This search finds the strain along [11-20] under uniaxial stress for which the volume per atom of MgGeO3 (R-3) equals 9.974 Å³ within 0.007 Å³. Calculations: rigid-ion Morse, LAMMPS 22 Jul 2025. The available settings are -0.75, 0, +0.75 and +1.5 %. No other settings can be run.

First run: 0 %, giving 9.925 Å³.

So far the result is too low. We know that stretching a crystal usually gives it more volume. This points to +1.5 %, which gives 9.995 Å³.

From the last two runs, a straight line hits the target at roughly +1.05 %. At +0.75 %, the closest setting, the result is 9.960 Å³.

Neighbouring settings +0.75 % and +1.5 % bracket the target of 9.974 Å³. Neither result is close enough. The nearer one is +0.75 %, with 9.960 Å³. A straight line between them meets the target at about +1.05 %.

Below is the full list of runs, in the order they were made.

```json
[
  {"strain (%)": 0, "volume per atom (Å³)": 9.925},
  {"strain (%)": 1.5, "volume per atom (Å³)": 9.995},
  {"strain (%)": 0.75, "volume per atom (Å³)": 9.960}
]
```